The strain normal to the plane of NbWMoSi6 (Fmm2) should come to 0.335 %, give or take 0.070 %. We vary the biaxial strain in the (001) plane and compute the strain normal to the plane with r2SCAN in VASP 6.6.1. The search is limited to -2.4, -1.2, +1.2 and +2.4 %. Runs at other settings are not possible.

A first calculation at +1.2 % returns -0.379 %. Because a crystal that is stretched in a plane usually gets thinner across it, a result that is too low calls for a move toward -1.2 %. That run gives 0.359 %. That is close enough to 0.335 %. The search stops after two runs.